Sought is a crystal among 14 crystals that contain tantalum whose formation energy is -2.83 eV/atom (within 0.10 eV/atom). Candidates are calculated one after the other with PBEsol, using VASP.

The candidates are listed with their known mean atomic mass.

| candidate | structure | mean atomic mass (u) |
|---|---|---|
| ScTaCdAs | Pmmn | 103.3 |
| TaNbV2O8 | C222 | 42.0 |
| Ta2Co9Mo | R-3m | 82.4 |
| TaCoIrRu | Pmmm | 133.3 |
| Ti2TaNbN4 | R3m | 53.2 |
| TiTaMoSi6 | P2 | 54.8 |
| HfTa4C5 | C2/m | 96.2 |
| TaNb2WC4 | Pmm2 | 74.8 |
| TaRuWMo | F-43m | 140.5 |
| Ta2Mo3 | R-3m | 129.9 |
| Sr2ScTaO6 | Pmm2 | 49.7 |
| ScTaGe2O6 | Pmm2 | 46.7 |
| ZrTi2TaSi4 | Pmm2 | 60.0 |
| La2TaSbO8 | Cm | 59.0 |

Among crystals that contain tantalum, a higher mean atomic mass has mostly been found together with a higher formation energy in earlier results. The choice of the next candidate was guided by this. The search is started with TaRuWMo. Its formation energy is found to be -0.09 eV/atom. Since the value is too high, a lower mean atomic mass is looked for. La2TaSbO8 (59.0 u) is chosen and gives -2.89 eV/atom. With this, the sought crystal is found, and no further candidates were calculated.